The question is at which biaxial strain in the (0001) plane the in-plane stress of TaW3SeS7 (P3m1) reaches 3.4 GPa. A tolerance of 0.8 GPa is allowed. Calculations with rev-vdW-DF2 in CP2K answer it. The search is limited to the settings -3, -1.5, +1.5 and +3 %.

First run: at −3 %, the value is −9.3 GPa.

The value so far is too low. We know that more stretching needs more tensile stress. The next setting is therefore +1.5 %. It gives 4.0 GPa.

This meets the target. The answer is +1.5 %, with 4.0 GPa. The search took two runs.

Interpolated between runs, the exact target of 3.4 GPa lies near +1.30 %.